Goal: find, among 10 crystals that contain hydrogen, one with a density of 5.384 g/cm³ (±0.100 g/cm³). Each candidate is calculated in turn with PBEsol in Quantum ESPRESSO.

The mean atomic mass is already known for each candidate:

```
candidate          structure  mean atomic mass (u)
MgNiH2                P4/mmm                    21
PbHCl               P6_3/mmc                    81
NaH2IO2                 Cmcm                    31
Ba8Sb4H2O             I4/mmm                   107
CaLiH3      cubic perovskite                    10
Na4H3F                 Pm-3m                    14
CaH12Br2O6              P321                    15
AlH3                    R-3c                     8
BaCdFeH6               F-43m                    35
YHF2                  P4/mmm                    32
```

Earlier results for crystals that contain hydrogen show that a higher mean atomic mass mostly goes with a higher density, which guides the choice here.

First up: AlH3, giving 1.554 g/cm³.

Too low. A higher mean atomic mass should help, so the next candidate is PbHCl, with a mean atomic mass of 81 u. It gives 7.092 g/cm³.

Since the value is too high, the next candidate is YHF2, whose mean atomic mass is lower (32 u). Result: 2.683 g/cm³.

Fell short. Next, BaCdFeH6, whose mean atomic mass is higher at 35 u, gives 5.462 g/cm³.

That is the one, so no further candidates need to be checked.